### Adjustment of biaxial strain in the (001) plane to reach a specified density for Ti5NbN6 (C2/m)

This search addresses the biaxial strain in the (001) plane at which Ti5NbN6 (C2/m) attains a density of 6.207 g/cm³ (tolerance 0.030 g/cm³), using the unnamed code at the PBEsol level. Calculations were restricted to -3, -1.5, 0, +1.5 and +3 %.

An initial run at 0 % yields 6.062 g/cm³. Because stretching a crystal usually lowers its density and the current value was too low, -1.5 % was chosen for the next run, giving 6.189 g/cm³. This result is within the tolerance, so the search was concluded.